### Tuning the density of RuB2 (Pmmn) by biaxial strain in the (001) plane

Aim: the biaxial strain in the (001) plane that brings the density of RuB2 (Pmmn) to 7.376 g/cm³, within 0.010 g/cm³. Method: MACE-MPA-0 in MACE 0.3.16. My calculations are restricted to the settings 0, +0.8, +1.6 and +2.4 %, so I cannot evaluate any value in between.

The first run, at +1.6 %, gives 7.463 g/cm³.

The last run left the value too high. Given that stretching a crystal usually lowers its density, the next setting should be +2.4 %. With it I get 7.377 g/cm³. That meets the target of 7.376 g/cm³ within the tolerance, and the search ends after two runs.